We looked for the pressure that brings the minimum direct gap of AlAgSe2 (I-42d) to 0.80 eV, with a tolerance of 0.02 eV, using LDA in PySCF. We did not relax the structures in this step. They had already been relaxed with PBE. The runs were limited to 0, 1.5, 3 and 6 GPa, so no other settings were available to us.

We started at 0 GPa and got 0.75 eV.

The value from the first run, at the extreme setting, was too low. With only one direction left to go, we moved on to 3 GPa. This run gave 0.90 eV.

Following a straight line through the two latest points, the target should be at roughly 1.0 GPa. At 1.5 GPa, the closest setting available, we get 0.83 eV.

The target of 0.80 eV lies between the results for 0 GPa and 1.5 GPa, which are neighbouring settings, but neither result is within the tolerance. The closest one is 1.5 GPa with 0.83 eV. A straight line between the two results would reach the target at about 0.9 GPa.